We want to find the biaxial strain in the (100) plane at which GeO2 (rutile) has a volume per atom of 9.66 Å³, give or take 0.01 Å³. To find it, we run rigid-ion Morse calculations in LAMMPS 22 Jul 2025. The available settings are limited to 0, +0.8, +1.6 and +2.4 %.

At 0 %, the first calculation yields 9.40 Å³. Our current value is too low, and stretching a crystal usually gives it more volume. The search therefore moves to +1.6 %, which gives 9.58 Å³. From a straight line through the previous two runs, the estimate is about +2.31 %. The next run is at +2.4 %, as near to it as we can get, giving 9.66 Å³. This is close enough to the target, and no further runs are needed.